**Finding the strain along [110] under uniaxial stress that gives BaTiO3 (P4mm) a set uniaxial stress**

Find, with vdW-DF-C09 in SIESTA, the strain along [110] under uniaxial stress that gives BaTiO3 (P4mm) a uniaxial stress of -7.02 GPa within 0.70 GPa. The search is restricted to the settings -2.4, -1.2, +1.2 and +2.4 %.

The run at +2.4 % comes out at 6.54 GPa. Value too high. Since more stretching needs more tensile stress, next: -1.2 %, giving -3.63 GPa. The last two runs, joined by a straight line, point to about -2.4 %. At -2.4 %, the closest available, the result is -7.32 GPa. This lies within the tolerance. Done after three runs.